At what strain along [0001] under uniaxial stress does the minimum direct gap of YAl3O6 (R3) reach 4.915 eV, within 0.030 eV? We answer this with LDA calculations in the unnamed plane-wave code. Calculations can only be run at the following settings: -3.6, -2.4, -1.2 and 0 %.

The run at 0 % comes out at 5.196 eV. Starting from an extreme setting gave a value above the target. That leaves only the settings on one side, and -1.2 % comes next, at 5.086 eV. Drawing a straight line through the last two results suggests about -3.1 %. The nearest setting we can use is -3.6 %, giving 4.843 eV. A straight line through the last two runs reaches the target at about -2.9 %. The nearest available setting is -2.4 %, which gives 4.968 eV. The search ends without a match. The results for -3.6 % and -2.4 %, which are neighbours, bracket 4.915 eV, yet both fall outside the tolerance. -2.4 % comes closest with 4.968 eV. Linear interpolation puts the target at about -2.9 %.